We look for the thickness of a film with (001) faces that gives BaBr2 (Pnma) a band gap of 5.6 eV, to within 0.1 eV. Each run is an r2SCAN calculation in VASP. Only a limited set of settings is available. It consists of 4.9, 9.9, 14.8 and 19.7 Å.

The first run, at 9.9 Å, gives 5.3 eV.

That is too low. One run does not show which way to go. So a second run follows at 14.8 Å. It gives 5.0 eV.

That step went the wrong way. So 4.9 Å, on the other side, comes next. It gives 5.6 eV.

It meets the tolerance. In total the search took three runs.

Here are the runs, in the order in which they were carried out.

| thickness (Å) | band gap (eV) |
|---|---|
| 9.9 | 5.3 |
| 14.8 | 5.0 |
| 4.9 | 5.6 |